The question is which of 15 crystals with the fcc structure comes within 0.060 km/s of a transverse speed of sound of 1.368 km/s. Calculations with SevenNet-l3i5 in SevenNet check one candidate at a time.

From earlier calculations, the candidates have the following volumes per atom:

\begin{tabular}{lr}
\hline
candidate & volume per atom (Å³) \\
\hline
Ti & 17.331 \\
Sr & 54.790 \\
Mg & 22.995 \\
Cu & 11.791 \\
Re & 15.120 \\
Ru & 13.979 \\
Au & 18.130 \\
Pd & 15.462 \\
Rh & 14.240 \\
Al & 16.469 \\
Th & 32.116 \\
Ni & 10.832 \\
Pt & 15.726 \\
Ca & 42.275 \\
Tc & 14.644 \\
\hline
\end{tabular}

The choice follows a trend seen in earlier results for crystals with the fcc structure. Those with a larger volume per atom mostly have a lower transverse speed of sound. The search begins with Tc, whose transverse speed of sound is 2.201 km/s. That is too high, so the next candidate has a larger volume per atom: Th, at 32.116 Å³. It gives 1.313 km/s. This crystal is the one the search looks for, and the search ends after two runs.